## Screening crystals that contain vanadium by effective hole mass

Among 11 crystals that contain vanadium, one with an effective hole mass of 0.589 mₑ, within 0.100 mₑ, was sought. Candidates were calculated one after another with PBE in Quantum ESPRESSO. Values of band gap for all candidates were available from earlier calculations and are tabulated below.

| candidate | structure | band gap (eV) |
|---|---|---|
| ScVSi2O8 | I-4m2 | 1.03 |
| VCu3Se3S | R3m | 0.82 |
| VGaO4 | Cmmm | 0.45 |
| NbVO5 | Pmn2_1 | 1.81 |
| VCu3SeS3 | R3m | 0.94 |
| VBi2SbO8 | I-4 | 2.39 |
| VBi2AsO8 | I-4 | 2.45 |
| LuYV2O8 | I-4m2 | 2.92 |
| MgV2O6 | C2/m | 2.45 |
| VAlCd4O8 | P2/m | 0.44 |
| VAlSn2O8 | I-4 | 1.49 |

Earlier results for crystals that contain vanadium showed that those with a larger band gap mostly had a larger effective hole mass. This trend guided the choice of candidates.

The search began with VBi2AsO8, which gave 1.199 mₑ.

The result lay above the target. The next candidate, NbVO5, had a smaller band gap (1.81 eV) and gave 2.361 mₑ.

The rule of thumb failed for NbVO5, whose result lay further from the target. The band gap was therefore not the whole story, and the search proceeded. Since the value exceeded the target, VCu3SeS3 was chosen for its smaller band gap of 0.94 eV. Its result was 0.695 mₑ.

The last two results, joined by a straight line, pointed to a band gap of about 0.88 eV. Among the remaining crystals, VCu3Se3S was closest at 0.82 eV, giving 0.598 mₑ.

With this result inside the tolerance, the crystal was identified and no further candidates were examined. The search used four runs.